Among 12 crystals of space group Imm2, I looked for one with a mean nearest-neighbour distance of 2.189 Å, within 0.030 Å, calculating the mean nearest-neighbour distance with PET-MAD-S 1.6 in UPET 0.3.1 for one candidate at a time. The mean atomic mass is already known for every candidate and is listed below:

| candidate | mean atomic mass (u) |
|---|---|
| Al4GaP4N | 32 |
| HfTaNbC3 | 81 |
| Al6InSb5As2 | 74 |
| TiNb2CN2 | 46 |
| AlW2Mo | 123 |
| HfTiMoN3 | 61 |
| Al2In3P5 | 55 |
| Pb5Se2S3 | 129 |
| Al2GaAsP2 | 43 |
| Zn5SeS4 | 53 |
| ScHfW2Mo2 | 131 |
| In2Sb2Te3Se3 | 109 |

Among crystals of space group Imm2, a higher mean atomic mass has mostly gone together with a larger mean nearest-neighbour distance in earlier results, and this guided the search.

The first candidate was Al2In3P5, for which the mean nearest-neighbour distance came out as 2.433 Å. To bring the value down, the next crystal needed a lower mean atomic mass. I took Al4GaP4N, with 32 u, and the result was 2.190 Å. This crystal is therefore the one sought, found after two runs.